# Search among crystals that contain sulfur by band gap

Among 8 crystals that contain sulfur, the aim is a band gap of 3.3 eV within 0.1 eV. Candidates are calculated one after another with PBE0 in VASP. Structural relaxation preceded the calculations and was done with PBE.

Already available for all candidates is the mean atomic mass, listed here.

\begin{tabular}{lrr}
\hline
candidate & structure & mean atomic mass (u) \\
\hline
Mg3CdTe3S & Pmm2 & 75.02 \\
MgCd3Te2S2 & P3m1 & 85.11 \\
Cu2BiSbS4 & P2\_1/m & 73.26 \\
InAgSeS & I2\_12\_12\_1 & 83.43 \\
AlAgSeS & I2\_12\_12\_1 & 61.47 \\
Mg6Al3BS12 & Pm & 28.29 \\
GaAgSeS & I2\_12\_12\_1 & 72.16 \\
MgZn2S3 & P3m1 & 41.87 \\
\hline
\end{tabular}

For crystals that contain sulfur, earlier results point to a trend: a higher mean atomic mass mostly comes with a smaller band gap. The choice of candidates follows it.

A first calculation, for InAgSeS, yields a band gap of 1.8 eV. Too low. Moving to a lower mean atomic mass, the next choice is AlAgSeS (61.47 u), which yields 3.3 eV. Since the result falls within the tolerance of the target, this crystal is the answer and the search ends.